# Selecting a crystal with a set maximum zone-centre phonon frequency without LO shift from crystals that contain lanthanum

Among 10 crystals that contain lanthanum, the workflow seeks one with a maximum zone-centre phonon frequency without LO shift within 20.0 cm⁻¹ of 731.0 cm⁻¹, calculating the maximum zone-centre phonon frequency without LO shift with MACE-MPA-0 in MACE 0.3.16 for one candidate at a time.

The following table gives the mean atomic mass of every candidate, known in advance.

```
candidate  structure  mean atomic mass (u)
LaLuAl2O6        R32                  46.4
NaLaS2          R-3m                  56.5
La3ScO6           R3                  55.8
RbLaIrO4        I4mm                  68.7
La2HfPbO6     P4/mmm                  76.0
La4MgP4O       P-43m                  72.0
Rb2LaLuS4       C2/m                  76.6
LaPdBiSb      P4/nmm                 144.0
LaMgScO4        I4mm                  38.9
NaLaSO        P4/nmm                  52.5
```

Earlier results for crystals that contain lanthanum indicate that those with a higher mean atomic mass mostly have a lower maximum zone-centre phonon frequency without LO shift, and the search uses this.

First, Rb2LaLuS4 is calculated. Its maximum zone-centre phonon frequency without LO shift is 253.8 cm⁻¹.

Next, with a lower mean atomic mass: LaMgScO4 (38.9 u), giving 753.5 cm⁻¹.

From a straight line through the last two runs, the target lies near a mean atomic mass of 40.6 u. LaLuAl2O6 (46.4 u) is nearest among the rest and gives 739.2 cm⁻¹.

This crystal is the match, found after three runs.